Using PBE in Quantum ESPRESSO 7.5, we look for the pressure at which MnCd2Rh (Heusler) has a maximum atomic spin moment of 3.72 μB, give or take 0.01 μB. The available settings are 0, 1.5, 3, 4.5 and 6 GPa. Calculations at any other setting cannot be requested.

We start at 6 GPa and obtain 3.66 μB. With the first result too low and the first setting already at the edge of the range, there is only one direction left to search. Running 3 GPa next gives 3.72 μB. Since this is close enough to 3.72 μB, within the tolerance, no further runs are needed. The search took two runs in total.